This section looks for a minimum direct gap of 0.90 eV, to within 0.20 eV, among 13 crystals that contain silicon. The minimum direct gap of each candidate is computed separately with TPSS in VASP 6.6.1. The structures used here had been relaxed with PBEsol in a previous step. The known mean atomic mass of the candidates is as follows.

| candidate | structure | mean atomic mass (u) |
|---|---|---|
| TiSi3O8 | P3 | 21.7 |
| Si7Ge5 | P3m1 | 46.6 |
| ZrSiO4 | P-6m2 | 30.6 |
| SiO2 | I4_1/amd | 20.0 |
| Si2Ge2Sn | Cm | 64.0 |
| SiC | zinc blende | 20.0 |
| HfSiO4 | I4_1/a | 45.1 |
| Si2SnPbO8 | Pm | 42.5 |
| MgSiN2 | Pna2_1 | 20.1 |
| TiSi5N8 | I-4 | 21.5 |
| Si7Ge | P3m1 | 33.7 |
| SiO2 | P4_2/mnm | 20.0 |
| ZrSi3O8 | P3 | 25.3 |

Since earlier results for crystals that contain silicon mostly pair a higher mean atomic mass with a smaller minimum direct gap, the candidates are chosen accordingly. A first calculation for SiC gives 4.49 eV. Being above the target, this calls for a higher mean atomic mass. Si2SnPbO8, at 42.5 u, gives 0.96 eV. With a result inside the tolerance, this is the crystal sought, found after two runs.